**The biaxial strain in the (0001) plane at which ScGaCu2O4 (P-3m1) attains a given band gap**

Calculations with r2SCAN in the unnamed plane-wave code serve to find the biaxial strain in the (0001) plane at which the band gap of ScGaCu2O4 (P-3m1) equals 1.15 eV within 0.02 eV. Runs could be performed at -3, -1.5, 0, +1.5 and +3 % and at no other settings.

At -3 %, the first run yields 1.52 eV. The first run, at the extreme end of the available settings, gives a value above the target, so only the settings on one side remain. The next is 0 %, which gives 1.40 eV. The last step went the right way but not far enough, so the next run is at +3 %. It gives 1.16 eV. This is close enough to the target, and three runs suffice.